**On finding a specified net spin moment per atom among crystals of four elements**

The target is a net spin moment per atom of 0.899 μB, with a tolerance of 0.070 μB, and the candidates are 11 crystals of four elements. Their net spin moment per atom is calculated individually with r2SCAN in VASP 6.6.1. All calculations use structures relaxed beforehand with PBE.

For each candidate, the table below gives the density of states near the Fermi level obtained in previous calculations.

| candidate | DOS within 0.2 eV of the Fermi level (states/eV per atom) |
|---|---|
| KFeSeS (Cc) | 0.319 |
| HfCoNiSi2 (I-4m2) | 0.391 |
| Mn2FeNi4Pt (P4mm) | 0.571 |
| Nb2VCN2 (P-3m1) | 0.632 |
| MnFe4Ni3Pt2 (P4mm) | 0.690 |
| VTl2CS (P-6m2) | 0.120 |
| KNaCo4Se4 (C2/m) | 0.450 |
| Sr2NbRuO6 (I4/m) | 0.319 |
| Mn2Fe3Ni4Pd (P4mm) | 0.648 |
| Cd3CoCu3Ag (P4mm) | 0.302 |
| La2MnFeO6 (Fm-3m) | 0.266 |

Within crystals of four elements, those with a higher density of states near the Fermi level have in earlier results mostly shown a larger net spin moment per atom. The next candidate is chosen with this in mind.

For Sr2NbRuO6, the first candidate, the calculation gives 0.100 μB.

This is too low, so a crystal with a higher density of states near the Fermi level is taken next: Mn2FeNi4Pt, with a density of states near the Fermi level of 0.571 states/eV per atom. It gives 1.719 μB.

By a linear estimate, the target corresponds to a density of states near the Fermi level of about 0.443 states/eV per atom. The candidate nearest to this, KNaCo4Se4 at 0.450 states/eV per atom, yields 0.858 μB.

This crystal is therefore the one sought, and the search ends.